# Target minimum direct gap: a search among crystals of space group R3m

Among 16 crystals of space group R3m, we look for one whose minimum direct gap lies within 0.100 eV of 2.781 eV. The calculations use GPAW 26.7.0 at the r2SCAN level, one candidate at a time.

For all candidates, the mean atomic mass is available in advance:

```json
[
  {"candidate": "BeCd3SeS3", "mean atomic mass (u)": 65},
  {"candidate": "GaAlN2", "mean atomic mass (u)": 31},
  {"candidate": "IrHS2", "mean atomic mass (u)": 64},
  {"candidate": "YVNi2Sn2", "mean atomic mass (u)": 82},
  {"candidate": "CdGeTeS", "mean atomic mass (u)": 86},
  {"candidate": "RbO3F", "mean atomic mass (u)": 30},
  {"candidate": "NaGeI3", "mean atomic mass (u)": 95},
  {"candidate": "ZnCdSe2", "mean atomic mass (u)": 84},
  {"candidate": "ScBiO3", "mean atomic mass (u)": 60},
  {"candidate": "CdZnS2", "mean atomic mass (u)": 60},
  {"candidate": "RbClO3", "mean atomic mass (u)": 34},
  {"candidate": "Ag6SbPTe6", "mean atomic mass (u)": 112},
  {"candidate": "Si3Sn", "mean atomic mass (u)": 51},
  {"candidate": "Si2GeSn", "mean atomic mass (u)": 62},
  {"candidate": "Ca2AuN", "mean atomic mass (u)": 73},
  {"candidate": "CsBrO3", "mean atomic mass (u)": 52}
]
```

Among crystals of space group R3m, a higher mean atomic mass has mostly gone with a smaller minimum direct gap in earlier results. The search uses this to decide which candidate to try.

We begin with IrHS2, which gives 1.777 eV.

The result lies below the target. We therefore move to a lower mean atomic mass and try Si3Sn (51 u), which gives 0.645 eV.

The result for Si3Sn moved away from the target, contrary to the rule of thumb, so the mean atomic mass does not determine the outcome on its own. The search continues. As the value falls short of the target, a crystal with a lower mean atomic mass is chosen next. This is RbO3F, at 30 u, and the result is 2.833 eV.

With this result inside the tolerance, the crystal sought has been found.